We want the density of Al2AsP (R3m) at 3.070 g/cm³, within 0.010 g/cm³, and need the biaxial strain in the (0001) plane that gets us there. Method: LDA, program: GPAW 26.7.0. The available settings are limited to -2.4, -1.2, 0, +1.2 and +2.4 %, and the answer must be sought among these.

We started at -1.2 % and got 3.185 g/cm³.

With the value too high and knowing that stretching a crystal usually lowers its density, we step over to 0 %. That run gives 3.130 g/cm³.

A straight line through the last two runs hits the target at about +1.3 %. The nearest available setting is +1.2 %, which gives 3.076 g/cm³.

This falls within the tolerance of the target, and the search ends after three runs.

Below is the full list of runs described above, kept in run order.

| strain (%) | density (g/cm³) |
|---|---|
| -1.2 | 3.185 |
| 0 | 3.130 |
| 1.2 | 3.076 |